# Finding the pressure that gives MgH2 (rutile) a chosen lattice parameter a

The question here is which pressure gives MgH2 (rutile) a lattice parameter a of 4.2741 Å, to within 0.0200 Å. Calculations with PBE, run in GPAW, are used to answer it. The possible settings for a run are limited to 0, 4, 8 and 16 GPa, so the answer has to be found among these values.

Run 1 is made at 4 GPa. It gives 4.3766 Å. So far the result is too high. It is known that pressure usually shortens the lattice parameters. The search therefore continues with 16 GPa, and the calculation returns 4.1186 Å.

From the last two results a linear estimate of 8.8 GPa follows. The nearest available setting to this is 8 GPa, which gives 4.2759 Å. The result lies close enough to the target of 4.2741 Å, and the search stops after three runs.